The aim is the strain along [010] under uniaxial stress at which WMo (Amm2) has a uniaxial stress of 6.41 GPa (tolerance 0.60 GPa). Runs were done with PBEsol in VASP. The setting can only take the values -1.5, -0.75, +0.75 and +1.5 %.

I began at -1.5 % and got -6.36 GPa. The value so far is too low. Since more stretching needs more tensile stress, the next setting to try is -0.75 %, which gives -3.16 GPa. A straight line through the last two runs hits the target at about +1.49 %. The nearest available setting is +1.5 %, which gives 6.10 GPa. That is within the tolerance of the target, so the search stops here after three runs.

For reference, here are the runs in the sequence they were done.

| strain (%) | uniaxial stress (GPa) |
|---|---|
| -1.5 | -6.36 |
| -0.75 | -3.16 |
| 1.5 | 6.10 |